**Band gap of AlBAs2 (R3m) as a function of biaxial strain in the (0001) plane**

The biaxial strain in the (0001) plane at which the band gap of AlBAs2 (R3m) reaches 0.36 eV, within 0.02 eV, is sought by calculations with r2SCAN in VASP. All structures had previously been relaxed using PBEsol. The available settings are limited to -2.25, -1.5, -0.75 and 0 %.

A first run is made at -1.5 % and gives 0.48 eV. The value exceeds the target. Since the direction is not known from a single run, a second run is made at 0 %, giving 0.71 eV.

From a straight line through the two most recent results, the target is expected near -2.28 %. At -2.25 %, the closest available setting, 0.36 eV is obtained. The target of 0.36 eV is thereby met within the tolerance. No further runs are needed.

The table below lists every run described above, in the order performed.

```
strain (%),band gap (eV)
-1.5,0.48
0,0.71
-2.25,0.36
```